### Effective electron mass of Li3NbS4 (P-43m) as a function of share of S replaced by Te

The question is which share of S replaced by Te brings the effective electron mass of Li3NbS4 (P-43m) to 1.507 mₑ, with a tolerance of 0.070 mₑ. It is answered with PBE calculations in CP2K. The available settings are limited to 25, 50, 75 and 100 %.

The first run, at 50 %, gives 1.344 mₑ. A second run at 75 % is needed to establish the direction, since the first value is too low. It gives 1.303 mₑ. The last step went the wrong way, so the next run is at 25 %, on the other side. It gives 1.717 mₑ. The target of 1.507 mₑ lies between the results for the neighbouring settings 25 % and 50 %. Neither result is within the tolerance, so the search ends without a match. The closest is 50 % at 1.344 mₑ, and linear interpolation places the target near 39 %.

Runs described in this section are collected below in the order they were carried out.

| share replaced (%) | electron mass (mₑ) |
|---|---|
| 50 | 1.344 |
| 75 | 1.303 |
| 25 | 1.717 |